Finding a wanted linear thermal expansion coefficient at 300 K within crystals of two elements

Which of 12 crystals of two elements has a linear thermal expansion coefficient at 300 K of 11.2 ×10⁻⁶/K, within 0.6 ×10⁻⁶/K? To answer this, PET-OMAD-S calculations in UPET 0.3.1 were run for one candidate at a time. Earlier calculations had already given the bulk modulus for every candidate. These values are shown in the table.

<table>
<tr><th>candidate</th><th>bulk modulus (GPa)</th></tr>
<tr><td>SnC (wurtzite)</td><td>124.73</td></tr>
<tr><td>V3Au (Pm-3n)</td><td>195.33</td></tr>
<tr><td>PtBi (NiAs type)</td><td>110.27</td></tr>
<tr><td>NiCu2 (fluorite)</td><td>133.97</td></tr>
<tr><td>TaP2 (C2/m)</td><td>161.07</td></tr>
<tr><td>LaIn3 (Cu3Au type)</td><td>58.13</td></tr>
<tr><td>TaPt (P4/mmm)</td><td>236.00</td></tr>
<tr><td>ZrB2 (P6/mmm)</td><td>221.00</td></tr>
<tr><td>TiOs (CsCl type)</td><td>233.92</td></tr>
<tr><td>Al3Ni2 (P-3m1)</td><td>131.75</td></tr>
<tr><td>InP (rock salt)</td><td>80.24</td></tr>
<tr><td>LiGa (Fd-3m)</td><td>45.13</td></tr>
</table>

Earlier results for crystals of two elements showed that those with a higher bulk modulus mostly had a smaller linear thermal expansion coefficient at 300 K. This trend guided the choice of candidates.

For TiOs, the first candidate, the result was 7.0 ×10⁻⁶/K.

Below target, so the search moved to a lower bulk modulus: ZrB2 (221.00 GPa) gave 6.0 ×10⁻⁶/K.

The result for ZrB2 moved away from the target, against the rule of thumb, so the bulk modulus was not all that counted. The search continued. Since the value fell short of the target, V3Au was chosen for its lower bulk modulus of 195.33 GPa. Its result was 8.7 ×10⁻⁶/K.

A straight line through the two latest results set the target near a bulk modulus of 171.56 GPa, so TaP2, at 161.07 GPa, was calculated next. It gave 4.7 ×10⁻⁶/K.

TaP2 did not follow the rule of thumb: its result moved away from the target. Factors besides the bulk modulus played a part, and further candidates were calculated. Since the value fell short of the target, PtBi was chosen for its lower bulk modulus of 110.27 GPa. Its result was 10.6 ×10⁻⁶/K.

This was the crystal sought, and the search for 11.2 ×10⁻⁶/K ended after five runs.